Target: a volume per atom of 14.401 Å³ ± 0.020 Å³ for BiO2 (C2/c). The setting varied is strain along [001] under uniaxial stress, and each run is an r2SCAN calculation in the unnamed code. The available settings are limited to 0, +1, +2 and +3 %.

Starting at 0 %, the value obtained is 14.287 Å³. The current value is too low, and stretching a crystal usually gives it more volume. The search therefore continued with +1 %, which produced 14.389 Å³. The value is accepted, being within the tolerance, and the search ends.